At what biaxial strain in the (001) plane does the volume per atom of HfSi2GeO8 (Imm2) reach 9.306 Å³, within 0.030 Å³? We answer this with calculations using PBEsol in VASP 6.6.1. Only the following settings are available for runs: -2, -1, 0, +1 and +2 %.

A first calculation at 0 % yields 9.427 Å³. The value so far is too high. Since stretching a crystal usually gives it more volume, the next setting should be -2 %. The run at -2 % gives 9.169 Å³. If the value changes linearly, the target lies at about -0.9 %. So we take -1 %, the nearest setting, and find 9.296 Å³. The value falls within the tolerance, so no further runs are needed. In all, the search took three runs.

It helps to see all the runs together. The table gives them in the order in which they were done.

| strain (%) | volume per atom (Å³) |
|---|---|
| 0 | 9.427 |
| -2 | 9.169 |
| -1 | 9.296 |